### Finding a wanted Young's modulus among crystals that contain lead

In this section I look among 9 crystals that contain lead for one whose Young's modulus is 118 GPa, to within 4 GPa. Each candidate was calculated in turn with MACE-MPA-0, using MACE.

The following table summarises the mean nearest-neighbour distance of each candidate, taken from calculations carried out earlier.

| candidate | structure | mean nearest-neighbour distance (Å) |
|---|---|---|
| KNaLi6Pb2O8 | P1 | 2.05 |
| FeGePb | Pbcm | 2.67 |
| Si4Ge2PbC3 | P3m1 | 2.15 |
| CdSnPb4Te6 | P-3m1 | 3.20 |
| ZnPbTe2 | R-3m | 3.01 |
| ZrHfSnPb3O9 | Cm | 2.14 |
| Pb5Se3S2 | C2/m | 3.04 |
| SiPb6O8 | F-43m | 2.03 |
| KPbBr3 | cubic perovskite | 3.24 |

Among crystals that contain lead, a larger mean nearest-neighbour distance has mostly gone together with a lower Young's modulus in earlier results, and I let this guide my choice. For ZrHfSnPb3O9, the first candidate, I obtain 144 GPa. Too high. The next choice is therefore FeGePb, with a larger mean nearest-neighbour distance of 2.67 Å. Its result is 61 GPa. Too low. The next choice is therefore Si4Ge2PbC3, with a smaller mean nearest-neighbour distance of 2.15 Å. Its result is 82 GPa. In all, I made three runs in this search. On the evidence of those runs and of the rule by which candidates were chosen, the crystal I was seeking should have a mean nearest-neighbour distance between 2.14 Å and 2.15 Å, but no candidate left untried lies in that interval. The closest value among my results was 144 GPa, obtained for ZrHfSnPb3O9.